At which pressure does the lattice parameter b of S (C2/m) come to 6.98 Å, within 0.04 Å? This was determined from r2SCAN+D3(BJ) calculations in GPAW 26.7.0. Only the settings 0, 2, 4 and 8 GPa are accessible in the present set of runs.

Our initial setting of 8 GPa gives 6.66 Å.

At this stage the result was too low. It is known that pressure usually shortens the lattice parameters, so 4 GPa was chosen next, giving 6.98 Å.

Since this result is within the tolerance, no further runs were needed. In total, the search took two runs.